### Screening films with (11-20) faces for a target ionisation energy

We go through 11 films with (11-20) faces one at a time, computing the ionisation energy with LDA in SIESTA, until one lands within 0.1 eV of 5.6 eV. We take structures that were relaxed beforehand with PBEsol, not with the method of these calculations.

The table lists the band gap of every candidate, taken from earlier calculations.

```
candidate        crystal structure   film  band gap (eV)
AlInTeC(11-20)                 R3m  5.8 Å           0.30
NaLi5P2(11-20)                P3m1  8.6 Å           1.00
Ga4InP5(11-20)                 R3m  5.9 Å           0.37
InTlS2(11-20)             P6_3/mmc  3.8 Å           1.89
SnPbSeS(11-20)                 R3m  4.2 Å           1.27
AlGa2N3(11-20)                P3m1  4.7 Å           1.38
MgGaInO4(11-20)                R3m  6.7 Å           1.78
In5As3P2(11-20)                R3m  8.5 Å           1.06
InBAs2(11-20)                  R3m  7.6 Å           0.48
Ga2AsP(11-20)                  R3m  7.8 Å           1.05
ZnSiN2(11-20)                 R-3m  5.6 Å           1.31
```

Among films with (11-20) faces, a larger band gap mostly goes with a higher ionisation energy, according to earlier results. The search uses this to pick candidates.

Starting candidate In5As3P2(11-20). Result: 5.2 eV.

That is too low, so we move to a crystal with a larger band gap: AlGa2N3(11-20), at 1.38 eV. It gives 5.6 eV.

This crystal fits 5.6 eV, so the search closes after two runs.